The question is at which share of Al replaced by Sn the distance to the site's neighbours of Al3Cu2 (P-3m1) reaches 2.7501 Å, within 0.0100 Å. I answered it with PBE calculations in VASP 6.6.1. We can only run at 0, 5.56, 11.11 and 16.67 %, which means the closest match among those is the best we can report.

Starting at 5.56 %, the result is 2.8611 Å. The value is above the target, but a single run doesn't show the direction. A second run at 16.67 % gives 2.9541 Å. The value moved away from the target, so 0 %, on the other side, is next. The result is 2.7444 Å. That sits within the tolerance of the target, so no further runs are needed. Total: three runs. Between the calculated settings, interpolation puts exactly 2.7501 Å at around 0.27 %.